### Identifying a crystal of specified refractive index among crystals that contain cadmium

The task is to identify which of 9 crystals that contain cadmium has a refractive index of 2.52, within 0.03. The refractive index is calculated with PBEsol in the unnamed plane-wave code, one candidate at a time. The minimum direct gap of each candidate is known from earlier calculations and is listed below.

```
candidate             minimum direct gap (eV)
Mg2Zn2CdTe5 (I-4m2)                     1.337
La2CdSiO6 (R-3)                         4.137
CdGeO3 (R-3)                            1.800
MgCdS2 (P3m1)                           1.900
CdTiO3 (R3c)                            2.540
Mg3Zn2CdSe3S3 (P31m)                    1.736
LiCdAgSiS4 (I-4)                        1.957
ZnBe2Cd3Te6 (P1)                        1.355
CdP2 (Pna2_1)                           1.669
```

Among crystals that contain cadmium, a larger minimum direct gap has in earlier results mostly gone with a lower refractive index, and the selection is guided accordingly. The first calculation, for La2CdSiO6, gives 2.22. Since the result is too low, the search moves to a smaller minimum direct gap. The candidate CdTiO3, whose minimum direct gap is 2.540 eV, gives 2.53. The search among the crystals is therefore complete, with this crystal meeting the target of 2.52.